Matching a wanted density across crystals of space group P-43m

The question here is which of 12 crystals of space group P-43m has a density of 4.4 g/cm³, within 0.3 g/cm³. The density is calculated for one candidate at a time with PBEsol in GPAW 26.7.0. Each candidate's mean atomic mass is already known and serves as a guide. The values are listed below.

| candidate | mean atomic mass (u) |
|---|---|
| LuPtBi | 193 |
| Ga3AlAs4 | 67 |
| Zn4Se3S | 66 |
| K7NaS4 | 35 |
| AlIn3As4 | 84 |
| Sr4Cl5F3 | 49 |
| Ge3Sn4C | 88 |
| In4SbAs3 | 101 |
| Cd3HgS4 | 83 |
| Zr3HfPt4Ge4 | 127 |
| SiSn3C4 | 54 |
| Ag4SO | 80 |

Among crystals of space group P-43m, earlier results show that those with a higher mean atomic mass mostly have a higher density. This guides the choice of the next candidate.

Beginning with SiSn3C4, the workflow obtains a density of 6.3 g/cm³.

This is too high, so the next candidate should have a lower mean atomic mass. The choice is K7NaS4, whose mean atomic mass is 35 u, and it gives 1.9 g/cm³.

The linear estimate from the last two results is a mean atomic mass of about 46 u. Among those left, Sr4Cl5F3 lies closest (49 u) and gives 3.4 g/cm³.

With the results in hand, the search comes to an end without a crystal that fits. Both the guiding rule and the values so far indicate a mean atomic mass between 49 u and 54 u for the wanted crystal, but the untried candidates all fall outside that range. The best approach to 4.4 g/cm³ was Sr4Cl5F3's, at 3.4 g/cm³.